## Matching a target volume per atom in TaVMoSi6 (P2) by varying the pressure

For TaVMoSi6 (P2), a volume per atom of 13.51 Å³ is wanted, within 0.02 Å³. The pressure that gives it is found from PBE calculations in VASP. Available settings: 0, 1.5, 3 and 6 GPa. No other settings can be run.

The first run is made at 0 GPa. It gives 13.72 Å³. 3 GPa is chosen next. The reason is that the current value is too high and pressure lowers the volume per atom. The run at 3 GPa gives 13.51 Å³. The tolerance is met, so no further runs are needed.